**Finding the pressure that gives GeN2 (Pa-3) a chosen band gap**

The task is to find the pressure at which GeN2 (Pa-3) has a band gap of 3.170 eV. A result within 0.040 eV counts. We use r2SCAN in the unnamed plane-wave code. Keep in mind that we cannot pick any setting we like. Runs exist for 0, 5, 10, 15 and 20 GPa and nothing else.

We start at 0 GPa. The result is 2.964 eV. The first run sat at the edge of the available settings. Its result was too low, so every remaining candidate lies on one side. We try 5 GPa and get 3.161 eV. This is close enough to the target of 3.170 eV. We stop here.